This part concerns LaScO3 (P3m1). Using PBEsol calculations in VASP 6.6.1, I search for the pressure at which its band gap is 3.60 eV, give or take 0.01 eV. Runs are possible only at 0, 3, 6 and 12 GPa, so the answer has to come from these settings.

My first calculation was at 0 GPa. The result is 3.52 eV.

First run: extreme setting, value too low. Remaining settings lie on one side. Run at 6 GPa gives 3.61 eV.

This result lies within the tolerance, and I ended the search at this point.